Here we're looking for the pressure that gives RuMoN2 (R-3m) a change in volume per atom of -2.4 %, within 0.1 %. The calculations are done with PET-OMat-S in UPET 0.3.1. Keep in mind that the choices are 2, 4, 6 and 8 GPa. We can't do a run at any other setting.

Our first run is at 6 GPa, and it comes out at -1.9 %.
That's too high, and from one run we can't tell which way to go, so we try 8 GPa. It gives -2.5 %.
This result meets the target within the tolerance, and with two runs made, we're finished.